Finding the pressure that gives Pb (fcc) a chosen entropy at 298 K

For Pb (fcc), we look for the pressure at which the entropy at 298 K comes to 58.8 J/(K·mol of atoms), within 0.2 J/(K·mol of atoms). Each run is a calculation with PBEsol in Quantum ESPRESSO. Calculations are available only at the following settings: 0, 1, 2 and 4 GPa.

The first run, at 2 GPa, gives 60.3 J/(K·mol of atoms). The value is too high. Since one run cannot tell us in which direction to move, we try a second setting, 0 GPa, and obtain 62.5 J/(K·mol of atoms).

Taking the last two runs and joining them with a straight line, we expect the target at roughly 3.4 GPa. The closest available setting, 4 GPa, gives 58.7 J/(K·mol of atoms). This lies close enough to the target, and we stop here.